The problem is to find the biaxial strain in the (001) plane at which the strain normal to the plane of Te11Se (C2) reaches 2.8 %, within 0.3 %. Calculations with PBEsol in the unnamed plane-wave code are used to answer it. The search is restricted to the settings at which runs can be performed, namely -2, -1, +1 and +2 %.

The first run, at -1 %, gives 1.5 %.

Because a crystal that is stretched in a plane usually gets thinner across it, a result that is too low tells us on which side of the current setting to look. The next run uses -2 % and yields 2.9 %.

The result is within the tolerance, so the target of 2.8 % is met and no further runs are needed.